### Which biaxial strain in the (0001) plane gives ZnHgSe2 (R3m) the wanted mean nearest-neighbour distance

I looked for the biaxial strain in the (0001) plane that brings the mean nearest-neighbour distance of ZnHgSe2 (R3m) to 2.4975 Å, within 0.0010 Å, using Stillinger-Weber in LAMMPS 22 Jul 2025 and trying one setting after another. Runs are possible only at -2, -1, 0, +1 and +2 %, so that is the set of settings to choose from.

To begin with I tried +2 %, which gave 2.5077 Å. Since the value was too high and stretching a crystal usually moves its atoms apart, the sensible next step was 0 %. It gave 2.4971 Å.

Since this lies within the tolerance, the search was complete after two runs. An interpolation between the runs puts exactly 2.4975 Å at around +0.08 %.